This brief searches 11 films with (11-20) faces for one whose electron affinity is 3.35 eV, to within 0.04 eV. Each candidate is calculated in turn with MS2, using VASP 6.6.1. The crystal structures had been relaxed with r2SCAN before these calculations.

For each candidate, the band gap is already available from earlier calculations.

```
candidate         crystal structure             film  band gap (eV)
Pb2SeS(11-20)                  R-3m            8.6 Å           1.37
MgPbSeS(11-20)                P-6m2            9.9 Å           1.23
Al2InBP4(11-20)                P3m1            9.4 Å           1.29
MgZnTe2(11-20)                  R3m            8.8 Å           2.44
Cd2SeS(11-20)                  P3m1            4.2 Å           2.54
KBrO3(11-20)                    R3m           11.9 Å           4.41
Al3Ga2Sb5(11-20)                R3m            8.7 Å           0.89
Si2GeSn(11-20)                  R3m  6.2 Å, H-capped           1.86
MgCdSeS(11-20)                 P3m1            8.3 Å           2.54
AlBPN(11-20)                   P3m1            9.5 Å           1.96
CdHgSeS(11-20)                  R3m            8.5 Å           1.25
```

The choice here is guided by earlier results for films with (11-20) faces: a larger band gap mostly comes with a smaller electron affinity.

Calculating AlBPN(11-20) first gives an electron affinity of 3.24 eV. Since the value is too low, we turn to Si2GeSn(11-20), with a smaller band gap of 1.86 eV. The result is 3.15 eV. The rule of thumb did not hold for Si2GeSn(11-20), whose result lies further from the target. The band gap alone does not decide the outcome, and the search continues. To bring the value up, the search moves to a smaller band gap. With 1.37 eV, Pb2SeS(11-20) is chosen, and it gives 3.34 eV. This crystal is the one that was looked for, and the search ends here.